Tuning the density of Ca2TaBiO6 (I4/m) by changing the pressure

Here we want to know what pressure brings the density of Ca2TaBiO6 (I4/m) to 6.754 g/cm³, within a tolerance of 0.020 g/cm³. Each step is a calculation with PBE using VASP 6.6.1. In this tutorial, the only settings we can run are 0, 2.5, 5 and 10 GPa.

Our first try is at 0 GPa, and it gives 6.502 g/cm³.

So far the value is too low. Since pressure raises the density, the next setting should lie on the side this points to, so we try 5 GPa. It gives 6.745 g/cm³. We are now within the tolerance, which ends the search after two runs.